This memo records a search among 9 films that contain sulfur for an electron affinity of 3.930 eV within 0.040 eV, calculating one candidate at a time with PW91 in VASP 6.6.1. The crystal structures were relaxed beforehand with a different method, PBEsol. For each candidate, band gap is already available from earlier calculations:

| candidate | crystal structure | film | band gap (eV) |
|---|---|---|---|
| Al2S3(10-10) | R-3c | 3.5 Å | 2.95 |
| Cu2GeS3(010) | Cc | 16.7 Å | 0.45 |
| Al2CS(11-20) | R3m | 6.9 Å | 1.13 |
| LiGaS2(10-10) | P-3m1 | 12.2 Å | 1.45 |
| CdHgS2(11-20) | P3m1 | 6.2 Å | 1.72 |
| CdPb2SeS2(10-10) | P-3m1 | 10.7 Å | 0.62 |
| SnPbTeS(11-20) | R3m | 8.6 Å | 0.85 |
| CdHgTeS(11-20) | P3m1 | 4.4 Å | 1.97 |
| MgHg2SeS2(100) | I-4m2 | 6.3 Å | 1.07 |

Among films that contain sulfur, band gap and electron affinity mostly move in opposite directions in earlier results: a larger band gap goes with a smaller electron affinity. The search uses this.

The first candidate is SnPbTeS(11-20), with an electron affinity of 3.678 eV. The result is below the target, so the next candidate has a smaller band gap: Cu2GeS3(010), at 0.45 eV. It gives 4.659 eV. By a linear estimate from the last two results, the target lies at a band gap near 0.75 eV. CdPb2SeS2(10-10), at 0.62 eV, is the closest remaining candidate and gives 4.345 eV. Search closed without a match. The results so far and the search rule place the wanted crystal at a band gap between 0.62 eV and 0.85 eV. None of the untried candidates falls in that interval. Closest result: SnPbTeS(11-20), at 3.678 eV.